This section determines the biaxial strain in the (0001) plane for which the volume per atom of SiGe2Pb (P3m1) is 26.8 Å³ within 0.1 Å³. All runs use PET-OMAD-S in UPET. Runs are available at 0, +1, +2 and +3 % and at no intermediate or further settings.

The first calculation is done at +3 % and gives 27.2 Å³.
So far the result is too high. From physics, stretching a crystal usually gives it more volume. Accordingly, +2 % was run next, and it gave 26.8 Å³.
Since this is close enough to 26.8 Å³, the search is complete.